### Adjusting the pressure to obtain a chosen mean nearest-neighbour distance for Zr3NbO8 (R-3m)

Using SevenNet 0.13.0 with SevenNet-0, runs at several settings were made to find the pressure at which the mean nearest-neighbour distance of Zr3NbO8 (R-3m) is 2.1817 Å, within 0.0010 Å. Only the settings 0, 2.5, 5 and 7.5 GPa were available for the runs.

I started with a run at 7.5 GPa, which gives 2.1731 Å. It is known that pressure usually brings the atoms closer together. As the current value was too low, this pointed towards 2.5 GPa, and that run returned 2.1894 Å. The last two runs give a straight line that meets the target at roughly 4.9 GPa, and the run at the closest available setting, 5 GPa, gives 2.1811 Å. That is within the tolerance, so this run concluded the search.